### The effective hole mass across crystals that contain aluminium: looking for a given value

Which of 12 crystals that contain aluminium has an effective hole mass of 0.619 mₑ, within 0.050 mₑ? To find out, I calculated the effective hole mass for one candidate at a time. I used PBEsol in the unnamed code. Earlier calculations give the band gap for every candidate. We collect them in the following table.

```
candidate    structure  band gap (eV)
Sc3AlGa2N6        C2/m          0.313
Al4GaB7N12        P3m1          2.737
AlGa4P5            R3m          1.444
Al3In2As2P3        R3m          0.821
AlInO3        P6_3/mmc          2.285
AlGa5N6             R3          2.233
Al4GaAs5            Cm          1.338
ScAl2N3         P6_3mc          3.180
Al2Ga3InN6        P3m1          1.101
LuYAl2O6          Pmma          4.466
Al3As2P         Cmc2_1          1.704
AlGa4BN6          P3m1          2.428
```

Earlier results for crystals that contain aluminium show a trend. Those with a larger band gap mostly have a larger effective hole mass. We use this to guide the choice.

The first crystal to be calculated is Al4GaAs5. It gives 0.204 mₑ. The last result is below the target. So I looked for a larger band gap. AlGa5N6 has a band gap of 2.233 eV and gives 0.470 mₑ. The last two results define a straight line. On this line, the target lies at a band gap of about 2.734 eV. The next candidate is Al4GaB7N12, with 2.737 eV. It gives 0.692 mₑ. I drew a straight line through the last two results. It meets the target at a band gap of roughly 2.571 eV. AlGa4BN6 is nearest to this, with 2.428 eV, and gives 0.598 mₑ. The target of 0.619 mₑ is met within the tolerance. The search over crystals took four runs.